This entry searches 11 crystals of space group P4_2/nmc for a volume per atom of 18.09 Å³, within 0.90 Å³. Each candidate is calculated in turn with PBE in VASP.

Each candidate is listed below with its mean atomic mass, which is already known.

| candidate | mean atomic mass (u) |
|---|---|
| Y2Zn | 81.1 |
| Al2Rh | 52.3 |
| Ho2O | 115.3 |
| Al2Cu | 39.2 |
| SnSe2 | 92.2 |
| MgB2 | 15.3 |
| Mg2As | 41.2 |
| Pb2H | 138.5 |
| GaGe2 | 71.7 |
| BiBr2 | 122.9 |
| Sn2S | 89.8 |

Earlier data on crystals of space group P4_2/nmc link the mean atomic mass to the volume per atom. A higher mean atomic mass there mostly means a larger volume per atom. This directs the search.

1. The first candidate is Sn2S. Its volume per atom comes out at 28.42 Å³.
2. The result is above the target. The next candidate should have a lower mean atomic mass. Mg2As, at 41.2 u, gives 23.27 Å³.
3. This is too high. A crystal with a lower mean atomic mass is next: MgB2, with 15.3 u. It gives 12.10 Å³.
4. Linear estimate from the last two results: mean atomic mass of about 29.2 u. Nearest remaining candidate: Al2Cu, at 39.2 u. Result: 16.18 Å³.

This search ends with no crystal found. It used four runs. The wanted mean atomic mass is expected between 39.2 u and 41.2 u, based on the results and the search rule. The candidates not yet computed all fall outside that range. The best result is 16.18 Å³, obtained for Al2Cu.